Sought here is the share of I replaced by Te that gives ZrPI (sheet) a film height of 3.243 Å within 0.004 Å. The values come from r2SCAN+rVV10 in the unnamed plane-wave code. At settings other than 0, 6.25, 11.11 and 25 %, no runs can be done.

Starting at 11.11 % yields 3.317 Å. Since the value is too high and a single run cannot tell the direction, 25 % is tried next, giving 3.325 Å. The last step led away from the target. Reversing to 0 % gives 3.243 Å. The target of 3.243 Å is met within the tolerance, and the search is complete after three runs.